At which strain along [010] under uniaxial stress does the uniaxial stress of Bi2Sb2Te3S3 (Cm) come to -0.46 GPa, within 0.09 GPa? We answer this with PBE+D3(BJ) calculations in VASP. Calculations are available only at -1.5, -0.75, +0.75 and +1.5 %.

The first run, at +1.5 %, gives 0.88 GPa.

It is known that more stretching needs more tensile stress. As the result was too high, the search moved to -0.75 % and obtained -0.46 GPa. This result lies within the tolerance, which ends the search after two runs.